## Setting the mean nearest-neighbour distance of Zn2PCl (P3m1) by adjusting the biaxial strain in the (0001) plane

The question is at which biaxial strain in the (0001) plane the mean nearest-neighbour distance of Zn2PCl (P3m1) reaches 2.299 Å, within 0.002 Å. I answered it with calculations using PBE+D3(BJ) in VASP 6.6.1. Keep in mind that calculations could only be done for -3.6, -2.4, -1.2 and 0 %.

A first run at 0 % yields 2.337 Å. So far the result is too high, and stretching a crystal usually moves its atoms apart. That points to -1.2 %, and running it gave 2.327 Å. Linearly, the last two runs point to about -4.6 %. I used -3.6 %, the nearest setting, and got 2.300 Å. That matches 2.299 Å within tolerance, so the search is done.